**Screening crystals that contain arsenic by density**

This section looks for a density of 5.3 g/cm³ among 10 crystals that contain arsenic, with a tolerance of 0.2 g/cm³. Calculations use PBE in the unnamed code and are done one by one.

The table below gives the known mean atomic mass for each candidate.

| candidate | structure | mean atomic mass (u) |
|---|---|---|
| BAs | Cmme | 42.87 |
| Be3As2 | P-3m1 | 35.38 |
| Al3InAs4 | Pmm2 | 61.93 |
| Tl3As2 | R-3c | 152.60 |
| B2AsH2 | P4/mmm | 19.71 |
| BiAsSe | P4mm | 120.96 |
| Ga3InAsP | P4/mmm | 71.65 |
| Ga4As3P | Amm2 | 66.83 |
| Mg5As | Cm | 32.74 |
| TaAs | CsCl type | 127.94 |

Among crystals that contain arsenic, earlier results link a higher mean atomic mass to a higher density in most cases. We use this to choose.

The search begins with Tl3As2. The calculated density is 8.1 g/cm³. The result exceeds the target. We move to BiAsSe, with a lower mean atomic mass of 120.96 u, and get 7.2 g/cm³. Drawing a straight line through the last two results gives a mean atomic mass near 54.16 u. Next is Al3InAs4, with 61.93 u. It gives 4.1 g/cm³. A linear estimate from the last two results gives a mean atomic mass of about 84.78 u. The closest remaining candidate is Ga3InAsP (71.65 u), which gives 4.9 g/cm³. The search stopped after four runs. According to the results and the search rule, the wanted mean atomic mass lies between 71.65 u and 120.96 u. No untried candidate has a mean atomic mass in this range. The closest result was 4.9 g/cm³, for Ga3InAsP.